**Screening crystals that contain bismuth by transverse speed of sound**

This search asks which of 16 crystals that contain bismuth has a transverse speed of sound of 1.73 km/s to within 0.07 km/s. Candidates are calculated one by one with MACE-MPA-0, using MACE 0.3.16. For guidance, the table below gives the known mean atomic mass of each candidate.

| candidate | structure | mean atomic mass (u) |
|---|---|---|
| AuPdSn4Bi4 | C2 | 161 |
| KNb2BiO6 | Fm-3m | 53 |
| Ba2NbBiO6 | P4/mmm | 67 |
| Mn4Bi3As | P-6m2 | 115 |
| Li2VBiO6 | R3 | 37 |
| ScGaBi2O6 | R3 | 63 |
| YBi | rock salt | 149 |
| Pd4Bi3Sb | P-6m2 | 147 |
| Ba2ScBiO6 | Fm-3m | 62 |
| YSc2BiO6 | P-3m1 | 48 |
| DyPtBi | half-Heusler | 189 |
| Mg4Bi2O | I4/mmm | 76 |
| InBiC3N6 | R3c | 40 |
| Ba2FeBiO6 | Fm-3m | 64 |
| La3BiCl4O4 | I4mm | 69 |
| ScNiBi | half-Heusler | 104 |

Earlier work on crystals that contain bismuth shows that their transverse speeds of sound mostly fall as their mean atomic masses grow, so the mean atomic mass of a candidate is a fair guide to its transverse speed of sound.

For Mg4Bi2O, the first candidate, the transverse speed of sound is 2.09 km/s. We need a lower value, so we choose ScNiBi with its higher mean atomic mass of 104 u. It gives 2.46 km/s. The rule of thumb fails for ScNiBi, whose result lies further from the target. So the mean atomic mass is only part of the story, and we go on. Since the value is too high, we move to AuPdSn4Bi4, which has a higher mean atomic mass (161 u). The result is 1.00 km/s. Linear estimation from the last two results points to a mean atomic mass of about 132 u. Next is Pd4Bi3Sb, closest at 147 u, giving 1.50 km/s. We need a higher value, so we choose Mn4Bi3As with its lower mean atomic mass of 115 u. It gives 1.74 km/s. So this is the crystal that matches the target of 1.73 km/s, and the search ends.